**Films that contain germanium: picking a crystal with the desired work function**

The task is to find, among 16 films that contain germanium, one whose work function is 4.281 eV within 0.040 eV. The work function comes from PBEsol calculations in GPAW 26.7.0, run for one candidate at a time. Earlier calculations give the mean nearest-neighbour distance for every candidate, listed below.

```
candidate         crystal structure                     film  mean nearest-neighbour distance (Å)
MnAlGe(100)                  P4/nmm                    5.8 Å                                 2.49
FeCo2Ge(110)                Heusler                    8.0 Å                                 2.40
TiTa2Si3Ge3(001)                 C2                   20.0 Å                                 2.60
Ti5Al2Ge8(010)                    –  11 Å, Al at the surface                                 2.59
Co3Ge2(11-20)                 P-6m2                    3.9 Å                                 2.39
Pt2Ge3(001)                    Pnma                    9.3 Å                                 2.46
Ta2NbSi3Ge3(001)                 C2                   13.3 Å                                 2.56
NiIrSiGe(010)                Pmc2_1                   17.8 Å                                 2.34
RuGe(110)                 CsCl type                   17.0 Å                                 2.55
CoPtSiGe(110)                  P4mm                    4.6 Å                                 2.33
TiNbGe2(010)                   Cmmm                    9.4 Å                                 2.61
W2Si3Ge(010)                   Amm2                    9.1 Å                                 2.53
MnCrAl2Ge2(100)                   –   8 Å, Cr at the surface                                 2.48
NbGe2(001)                   I4/mmm                   17.0 Å                                 2.69
ZrGe(100)                 NiAs type                    5.6 Å                                 2.68
Cu2GeSe3(010)                  Imm2                   17.5 Å                                 2.35
```

Earlier results for films that contain germanium show that those with a larger mean nearest-neighbour distance mostly have a smaller work function. That guides the choice of the next candidate. The first candidate is MnCrAl2Ge2(100), with a work function of 4.550 eV. The result is above the target, so I moved to a crystal with a larger mean nearest-neighbour distance, namely Ta2NbSi3Ge3(001) at 2.56 Å. It gives 4.483 eV. Too high. The next candidate is TiNbGe2(010), whose mean nearest-neighbour distance is larger at 2.61 Å, and it gives 3.833 eV. From the last two results, the linear estimate is a mean nearest-neighbour distance of about 2.58 Å. Among those left, Ti5Al2Ge8(010) is nearest with 2.59 Å. It gives 4.468 eV. That is too high, so the next pick has a larger mean nearest-neighbour distance: TiTa2Si3Ge3(001), with 2.60 Å. It gives 4.257 eV. That result is within the tolerance of the target, so this is the crystal the search was after.